Goal: find the biaxial strain in the (110) plane at which the volume per atom of V3Pt (Pm-3n) reaches 14.17 Å³, within 0.02 Å³. Calculations with MEAM in LAMMPS. Only -1.5, 0, +1.5 and +3 % are open for calculation.

The first calculation, at 0 %, returns 14.01 Å³. As stretching a crystal usually gives it more volume, a value that is too low calls for a step toward +3 %. That run gives 14.34 Å³. Drawing a line through the last two results gives about +1.5 %. At +1.5 % the result is 14.16 Å³. This result is close enough to 14.17 Å³, and the search ends.